# Finding the pressure that gives CuAuPd2Sn2 (P-3m1) the wanted density

For CuAuPd2Sn2 (P-3m1), I want to know at which pressure the density equals 11.95 g/cm³ to within 0.04 g/cm³. I run the unnamed code with PBE at a series of settings to find out. My runs are restricted to 0, 2.5, 5, 7.5 and 10 GPa.

At 0 GPa I get 11.12 g/cm³. The value so far was too low. Since pressure raises the density, I moved to 2.5 GPa, on the side this points to, and obtained 11.36 g/cm³. Fitting a line to the last two runs puts the target at about 8.6 GPa, so I went to 7.5 GPa as the nearest setting. It gives 11.77 g/cm³. A straight line through the last two runs reaches the target at about 9.7 GPa. The nearest available setting is 10 GPa, which gives 11.96 g/cm³. This result lies within the tolerance, and I ended the search at this point.